Goal: find the strain along [010] under uniaxial stress at which Ge2N2O (Imm2) has a transverse strain of 0.272 %, within 0.060 %. We use PBE calculations in VASP. The data set covers -3, -1.5, +1.5 and +3 % and no other settings.

At +1.5 %, the first run gives -0.295 %.

The current value is too low. The next setting is -1.5 %, because a crystal that is stretched in one direction usually shrinks across it. The result is 0.280 %.

That is within the tolerance. In total the search took two runs.

By interpolation between the runs, the value 0.272 % lies at about -1.46 %.